Calculations with PBE in VASP are used to find the pressure at which the density of Ba2Hf2SO5 (Pmmm) comes to 7.86 g/cm³, within 0.03 g/cm³. The runs are limited to 0, 3, 6, 9 and 12 GPa, and no other settings can be calculated.

A first run was made at 12 GPa, giving 7.99 g/cm³. With the value so far being too high, the search is moved towards 6 GPa, because pressure raises the density. This run gives 7.71 g/cm³. A straight line through the last two runs reaches the target at about 9.2 GPa. The nearest available setting, 9 GPa, was run next and gave 7.86 g/cm³. A value of 7.86 g/cm³, obtained at 9 GPa, meets the target of 7.86 g/cm³, so no further runs were needed after three runs.